Matching a desired volume per atom within crystals of three elements

From a pool of 11 crystals of three elements, one candidate at a time is calculated with rev-vdW-DF2 in CP2K, with the goal of finding a volume per atom of 24.114 Å³ to within 0.700 Å³. The table below lists the previously known mean atomic mass of each candidate.

```json
[
  {"candidate": "CrW3O12", "structure": "Cm", "mean atomic mass (u)": 49.72},
  {"candidate": "Ga3InSb4", "structure": "P-43m", "mean atomic mass (u)": 101.38},
  {"candidate": "Mg3PbSe4", "structure": "P-43m", "mean atomic mass (u)": 74.50},
  {"candidate": "PtReS4", "structure": "C2/m", "mean atomic mass (u)": 84.92},
  {"candidate": "GePbP2", "structure": "I-42d", "mean atomic mass (u)": 85.44},
  {"candidate": "Hf2P3I3", "structure": "Pm", "mean atomic mass (u)": 103.83},
  {"candidate": "W2Te3S", "structure": "Cm", "mean atomic mass (u)": 130.42},
  {"candidate": "WMoO6", "structure": "Pmc2_1", "mean atomic mass (u)": 46.97},
  {"candidate": "ZrSn3Se8", "structure": "P-3m1", "mean atomic mass (u)": 89.93},
  {"candidate": "WMoS4", "structure": "Pm", "mean atomic mass (u)": 68.01},
  {"candidate": "GeSnS4", "structure": "I4_1/a", "mean atomic mass (u)": 53.26}
]
```

Among crystals of three elements, previous calculations show that a higher mean atomic mass generally accompanies a larger volume per atom. The selection is informed by this correlation. ZrSn3Se8 is calculated first and gives 26.720 Å³. With the value too high, a lower mean atomic mass is sought, and PtReS4 (84.92 u) is selected. It returns 18.360 Å³. A straight line through the last two results places the target at a mean atomic mass of about 88.37 u. Of the remaining candidates, GePbP2 (85.44 u) comes closest and gives 24.546 Å³. This crystal thus satisfies the target, and the search ends after three runs in total.